This search looks among 11 crystals of three elements for one whose shear modulus equals 61.49 GPa, within 6.00 GPa. Candidates are calculated one after the other with PBE in VASP. Before the search begins, the volume per atom of each candidate is taken from earlier calculations and listed in the table that follows.

| candidate | structure | volume per atom (Å³) |
|---|---|---|
| CdAs2O6 | P-31m | 11.651 |
| TaVN2 | Pmm2 | 9.877 |
| CuAgCl2 | R3m | 23.223 |
| Mg2SeS | P3m1 | 24.904 |
| Si3GeSn2 | P3m1 | 25.885 |
| MgAgP | P-62m | 17.716 |
| ScTaO4 | I-4m2 | 13.500 |
| LuPtBi | half-Heusler | 24.699 |
| CoRu2W | P4/mmm | 13.486 |
| CaRuO3 | cubic perovskite | 12.016 |
| LiZnN | half-Heusler | 9.961 |

For crystals of three elements, earlier results indicate that the shear modulus is mostly lower where the volume per atom is larger. The search uses this to decide which candidate to try.

The search begins with LuPtBi, which gives 40.65 GPa. Because the value is too low, the search turns to CuAgCl2, which has a smaller volume per atom (23.223 Å³). The calculation gives 5.65 GPa. The calculation for CuAgCl2 did not follow the rule of thumb and moved away from the target. This means the volume per atom does not account for everything, and further candidates are tried. To bring the value up, the next candidate should have a smaller volume per atom. The choice is MgAgP, at 17.716 Å³, which gives 22.33 GPa. The last result falls short of the target, so ScTaO4 is calculated next, with a smaller volume per atom of 13.500 Å³. It gives 55.47 GPa. The last two results, joined by a straight line, meet the target at a volume per atom of about 12.734 Å³. Of the remaining crystals, CaRuO3 (12.016 Å³) is closest. It gives 66.51 GPa. This value matches 61.49 GPa within the tolerance, so this crystal is the one that was looked for.